Which of 11 crystals with the wurtzite structure comes to an elastic constant C33 of 35 GPa, within 8 GPa, was determined through successive r2SCAN+D3(BJ) calculations in VASP, one candidate per run.

For each candidate, the mean nearest-neighbour distance had already been calculated. These values are as follows.

```json
[
  {"candidate": "CdTe", "mean nearest-neighbour distance (Å)": 2.8244},
  {"candidate": "AlSb", "mean nearest-neighbour distance (Å)": 2.6622},
  {"candidate": "CuI", "mean nearest-neighbour distance (Å)": 2.5833},
  {"candidate": "LiBr", "mean nearest-neighbour distance (Å)": 2.5079},
  {"candidate": "GaN", "mean nearest-neighbour distance (Å)": 1.9438},
  {"candidate": "GaSb", "mean nearest-neighbour distance (Å)": 2.6383},
  {"candidate": "InN", "mean nearest-neighbour distance (Å)": 2.1570},
  {"candidate": "CdSe", "mean nearest-neighbour distance (Å)": 2.6451},
  {"candidate": "LiI", "mean nearest-neighbour distance (Å)": 2.7477},
  {"candidate": "InAs", "mean nearest-neighbour distance (Å)": 2.6304},
  {"candidate": "InSb", "mean nearest-neighbour distance (Å)": 2.8214}
]
```

The choice was guided by earlier results for crystals with the wurtzite structure, in which a larger mean nearest-neighbour distance usually accompanied a lower elastic constant C33.

The initial candidate, CuI, has a calculated elastic constant C33 of 93 GPa. This is too high, so a crystal with a larger mean nearest-neighbour distance is taken next: LiI, with a mean nearest-neighbour distance of 2.7477 Å. It gives 28 GPa. This crystal is therefore the one that was sought, and the search ended there.